A crystal with a target ionisation energy among sheets that contain tin

I wanted to find, among 9 sheets that contain tin, one with an ionisation energy of 6.29 eV give or take 0.03 eV. Each candidate was calculated in turn with LAK in VASP 6.6.1. The crystal structures come from a prior PBE+D3(BJ) relaxation. Here is the band gap for each candidate, taken from earlier calculations:

```
candidate           form  band gap (eV)
SnSe2           3 layers           1.24
SnSeS           3 layers           1.36
GeSn2Se6        2 layers           0.88
TiSn4S10        2 layers           1.21
ZrSn3Se8    single layer           0.73
Hf2SnSe3S3      2 layers           0.91
SnS2            4 layers           2.08
ZrSn3S8         2 layers           1.37
ZrSnN2Cl2       2 layers           1.93
```

I chose the next candidate using a trend from earlier results: for sheets that contain tin, a larger band gap mostly means a higher ionisation energy.

The first run, on SnS2, gives 7.08 eV. This is too high, so a crystal with a smaller band gap is next: SnSe2, with 1.24 eV. It gives 6.29 eV. So this is the crystal I was looking for.